## Minimum direct gap of YScAl2N4 (Pmm2) as a function of strain along [100] under uniaxial stress

This section determines the strain along [100] under uniaxial stress at which YScAl2N4 (Pmm2) has a minimum direct gap of 0.74 eV, within 0.01 eV, using PBEsol in VASP 6.6.1. Runs are restricted to -4.5, -3, -1.5 and 0 %, and no intermediate settings can be computed.

The first run, at 0 %, gives 0.84 eV. A value that is too high, from a first run at an extreme setting, leaves settings on one side only. Next in line was −1.5 %, which gave 0.80 eV.

At −4.5 %, beyond the last setting in the same direction, the result is 0.68 eV. The last two runs, joined by a straight line, point to about −3.0 %. Taking the nearest setting, −3 %, gives 0.74 eV. This lies within the tolerance, and the search ends here.